**Dependence of the volume per atom of YAl5N6 (P3m1) on biaxial strain in the (11-20) plane**

For YAl5N6 (P3m1), the biaxial strain in the (11-20) plane is varied until the volume per atom is within 0.04 Å³ of 12.31 Å³. All runs use PBE in Quantum ESPRESSO. The data set contains runs at 0, +1.5, +3 and +4.5 % and at no other settings.

Run 1: 0 %, result 11.79 Å³. The current value is too low. Since stretching a crystal usually gives it more volume, the next setting is +1.5 %, which gives 12.04 Å³. The last two runs, joined by a straight line, give an estimate of +3.1 %. At +3 %, the nearest setting available, the result is 12.31 Å³. This is within the tolerance, and the search ends.

Each run is given below, in the sequence in which it was carried out.

| strain (%) | volume per atom (Å³) |
|---|---|
| 0 | 11.79 |
| 1.5 | 12.04 |
| 3 | 12.31 |